Among 11 crystals that contain nitrogen, we searched for one with a minimum direct gap of 3.53 eV to within 0.10 eV. Each candidate was calculated in turn with r2SCAN as implemented in GPAW. The geometries come from an earlier relaxation with PBEsol. The candidates and their known mean atomic mass are listed below.

```
candidate	structure	mean atomic mass (u)
ScInN2	P-4m2	46.9
Al5InN6	R3	27.8
Al5Ga3N8	Cm	28.5
Y2AlGaN4	Cm	41.3
GaAl3N4	Cm	25.8
Al2Ga3InN6	P3m1	38.5
AlIn2N3	I-4m2	49.8
InAlN2	P-4m2	42.5
ScGaIn2N4	P-42m	50.0
InAlN2	Pmn2_1	42.5
ZnSiN2	R3m	30.4
```

Among crystals that contain nitrogen, a higher mean atomic mass mostly goes with a smaller minimum direct gap, according to earlier results. We use this to guide the search.

We started with ZnSiN2, which gave 1.13 eV.

Since the value was below the target, we chose a crystal with a lower mean atomic mass. The choice was GaAl3N4, at 25.8 u, which gave 4.18 eV.

From the last two results, a linear estimate puts the target at a mean atomic mass of roughly 26.8 u. Among those left, Al5InN6 is nearest with 27.8 u. It yielded 3.52 eV.

It is therefore the crystal that was looked for. The search required three runs.